Volume per atom across crystals of four elements: a search for a target value

Among 11 crystals of four elements, we look for a volume per atom of 26.5 Å³ within 0.6 Å³, computing each candidate with PBEsol in VASP.

For each candidate we already know the mean atomic mass, given below:

| candidate | structure | mean atomic mass (u) |
|---|---|---|
| Li4C2S5O | P1 | 19 |
| TlFeNiS2 | I-4m2 | 77 |
| YSc3AlN5 | Cm | 32 |
| NaScZr2O6 | P4/mmm | 35 |
| NbSi2SnC2 | P3m1 | 49 |
| Sr2ScRuO6 | C2/m | 42 |
| FeCoSb2O6 | R3 | 45 |
| TiPt2Te2Se4 | C2/m | 112 |
| K2TiCoO4 | Pmm2 | 31 |
| Ga5InSb3As3 | Cm | 88 |
| Al2Ga5InSb8 | Cm | 93 |

For crystals of four elements, earlier results link a higher mean atomic mass with a larger volume per atom in most cases. The next choice relies on this.

We start with NaScZr2O6. The calculation gives 13.2 Å³.

Since the result is too low, we go to a higher mean atomic mass: Al2Ga5InSb8, at 93 u, gives 29.5 Å³.

A straight line through the last two results puts the target at a mean atomic mass of about 82 u. Among the remaining candidates TlFeNiS2 comes nearest (77 u), and it gives 17.3 Å³.

The last two results define a line that meets the target at a mean atomic mass of roughly 89 u. We choose Ga5InSb3As3, with 88 u, and get 26.4 Å³.

That is within the tolerance, so the search has found its crystal.